The target is a volume per atom of 24.0 Å³, within 0.7 Å³, and the candidates are 10 crystals that contain indium. Calculations with SevenNet-0 in SevenNet are run for one of them at a time. The following table shows the mean atomic mass, which is known for every candidate.

| candidate | structure | mean atomic mass (u) |
|---|---|---|
| Al2In3BAs6 | Cm | 71.56 |
| Sr2TaInO6 | Fm-3m | 56.70 |
| ScGa2InO6 | P1 | 39.52 |
| InAu3Bi2 | I4/mmm | 187.28 |
| GaIn2Sb3 | Cc | 110.77 |
| AlGaInSb3 | Cm | 96.13 |
| In2SbP | P4/mmm | 95.59 |
| In7Ni4Sb | R3m | 96.69 |
| MnInAsSe | R3m | 80.91 |
| SrCaInPd2 | Cc | 91.07 |

In earlier results for crystals that contain indium, the mean atomic mass and the volume per atom mostly rise together: a higher mean atomic mass tends to come with a larger volume per atom. This informs which candidate we take. The first candidate is Sr2TaInO6, and its volume per atom comes out as 14.1 Å³. The value falls short, so we go to GaIn2Sb3, whose mean atomic mass of 110.77 u is higher. We obtain 34.3 Å³. Treating the last two results as lying on a straight line, we expect the target near a mean atomic mass of 83.20 u. We take MnInAsSe, whose mean atomic mass of 80.91 u is closest, and get 27.9 Å³. If we draw a straight line through the last two results, the target falls at a mean atomic mass of roughly 62.71 u. The closest candidate left is Al2In3BAs6, at 71.56 u, which yields 24.4 Å³. This is the crystal we were looking for, and the search ends here.